Target: a minimum direct gap of 1.8 eV, tolerance 0.1 eV, among 11 crystals of space group Cm. The calculations use PBE0@PBE in GPAW and treat one candidate at a time. All structures were relaxed with r2SCAN+D3(BJ) before these calculations. The table gives the known mean atomic mass of each candidate.

| candidate | mean atomic mass (u) |
|---|---|
| ZrSn2Se3S3 | 73.53 |
| WMo3Se2S6 | 68.50 |
| AlB4As2N3 | 26.21 |
| Ga4TeSe3 | 80.43 |
| Bi3SbTe4S2 | 132.32 |
| AlB4P2N3 | 17.42 |
| W3MoTeS7 | 83.29 |
| In3Se2S | 89.08 |
| In6Se5S | 92.99 |
| WMoSe2S2 | 83.64 |
| Bi5SbTe9 | 154.34 |

In crystals of space group Cm, a higher mean atomic mass usually comes with a smaller minimum direct gap, according to earlier results. The search relies on this.

We start with AlB4As2N3. Its minimum direct gap comes out as 2.6 eV. That is too high, so the next candidate has a higher mean atomic mass: Ga4TeSe3, at 80.43 u. It gives 2.0 eV. A linear estimate points to a mean atomic mass of roughly 98.50 u. The closest remaining candidate is In6Se5S, with 92.99 u. It yields 1.7 eV. This is the crystal sought. The search takes three runs in all.